The question is at which biaxial strain in the (010) plane the minimum direct gap of YSc3AlN5 (Imm2) reaches 1.085 eV, within 0.010 eV. Calculations with r2SCAN in VASP answer it. Calculations can be performed at -1.2, 0, +1.2 and +2.4 % and at no other setting.

The first setting is +2.4 %. It yields 0.992 eV. Run 1 used the outermost setting. The value was below the target. Settings past this end do not exist. The search therefore continues inward with +1.2 %. This run gives 1.090 eV.

This lies within the tolerance. The search ends after two runs. Interpolation between the runs places the exact value of 1.085 eV at about +1.26 %.